A search was made among 14 films with (010) faces that contain antimony for a work function of 3.96 eV, within 0.02 eV, with each candidate calculated in turn using PBEsol in VASP 6.6.1. Values of the mean nearest-neighbour distance for each candidate were available from earlier calculations and are listed in the following table.

| candidate | crystal structure | film | mean nearest-neighbour distance (Å) |
|---|---|---|---|
| Tl2BiSbSe4(010) | C2/m | 6.3 Å | 2.9012 |
| Ga3SbAs2(010) | Imm2 | 6.2 Å | 2.4875 |
| Al6SbAsP4(010) | Cm | 6.0 Å | 2.3782 |
| Al2Ga3Sb4As(010) | Cm | 6.4 Å | 2.5751 |
| NiSi2SbP2(010) | – | 11 Å, Sb at the surface | 2.3172 |
| ReSb4(010) | P-1 | 19.4 Å | 2.6311 |
| CoSbS(010) | Pmn2_1 | 9.7 Å | 2.2662 |
| Al2SbAs(010) | Cm | 10.6 Å | 2.6385 |
| CaSb2(010) | Cmcm | 10.7 Å | 3.0365 |
| TaNbSb2(010) | Imm2 | 9.3 Å | 2.7492 |
| NiSb2(010) | Pnnm | 15.7 Å | 2.4917 |
| Bi3SbTe4Se2(010) | Cm | 6.4 Å | 2.7662 |
| GaInSb2(010) | Cm | 5.7 Å | 2.9080 |
| InAlSb2(010) | Cm | 5.6 Å | 2.8933 |

The choice of candidates was guided by earlier results for films with (010) faces that contain antimony, in which the work function was mostly smaller where the mean nearest-neighbour distance was larger. The search began with Ga3SbAs2(010), which gave a work function of 4.71 eV. Being too high, the result led to the choice of CaSb2(010), a crystal with a larger mean nearest-neighbour distance of 3.0365 Å, which yielded 3.95 eV. This crystal matched the target of 3.96 eV, and the search ended after two runs.